Goal: a volume per atom of 13.75 Å³ for PtRu3 (P-6m2), within 0.01 Å³, by choice of biaxial strain in the (0001) plane. The runs are done with PBEsol in Quantum ESPRESSO 7.5. The choice of settings is limited to -1.5, -1, -0.5 and 0 %.

The search begins at −0.5 %, with a result of 13.65 Å³. The value so far is too low. Since stretching a crystal usually gives it more volume, the next run uses 0 %. It gives 13.74 Å³. This meets the target of 13.75 Å³ within the tolerance, and the search stops.